We search among 13 crystals of space group R3m for one whose elastic constant C44 equals 6 GPa to within 1 GPa. Each candidate is calculated in turn, using MACE-MPA-0+D3(BJ) in MACE 0.3.16.

Earlier calculations give the volume per atom of each candidate, and these values are listed in the table below.

\begin{tabular}{lr}
\hline
candidate & volume per atom (Å³) \\
\hline
Al6GaP7 & 20.2 \\
InSbSe3 & 25.5 \\
NbCu3Te3Se & 24.4 \\
Zn2Ga2CdO6 & 12.0 \\
CuSiPS & 17.3 \\
CaZnO2 & 14.8 \\
ZnHgTeSe & 28.9 \\
ScZnInO4 & 12.8 \\
NbAu3Te3Se & 27.4 \\
InSe & 30.2 \\
CaMgPCl & 22.5 \\
Cd2PbI6 & 37.1 \\
SbAsTeSe2 & 25.8 \\
\hline
\end{tabular}

Earlier results for crystals of space group R3m show that those with a larger volume per atom mostly have a lower elastic constant C44. This trend guides the choice of which candidate to try next. The search begins with Al6GaP7, which yields 37 GPa. Since the value lies above the target, we turn to a crystal with a larger volume per atom, namely Cd2PbI6 with 37.1 Å³, and obtain 6 GPa. This crystal is therefore the one the search was looking for.